# Dependence of the mean nearest-neighbour distance of Na2Se (antifluorite) on thickness of a film with (110) faces

At what thickness of a film with (110) faces does Na2Se (antifluorite) have a mean nearest-neighbour distance of 2.8965 Å, within 0.0040 Å? Calculations with PBE in Quantum ESPRESSO answer this. Of all possible settings, only 4.8, 9.7, 14.5 and 19.4 Å are covered by calculations.

At 14.5 Å, the starting point, the result is 2.9190 Å. This is too high. A single run does not show which way to go, so a second run is made at 19.4 Å. It gives 2.9313 Å. Going the other way, to 9.7 Å, gives 2.8979 Å. The search is complete after three runs, since the result lies within the tolerance.